G0W0@PBE calculations in ABINIT are used to find the biaxial strain in the (0001) plane at which the minimum direct gap of Mo2TeSe3 (P3m1) equals 1.537 eV to within 0.010 eV. Before these calculations, all structures were relaxed with a different method, PBE+D3(BJ). Runs are available at -1, -0.5, 0, +0.5 and +1 % and at no other settings.

At 0 %, the starting point, the calculation yields 1.479 eV.
The result is lower than wanted. Which way to move is not yet known from one run, so the next calculation is at +1 %. It gives 1.374 eV.
A straight line through the last two runs reaches the target at about -0.55 %. The nearest available setting is -0.5 %, which gives 1.533 eV.
The result is close enough to the target of 1.537 eV, and no further runs are needed.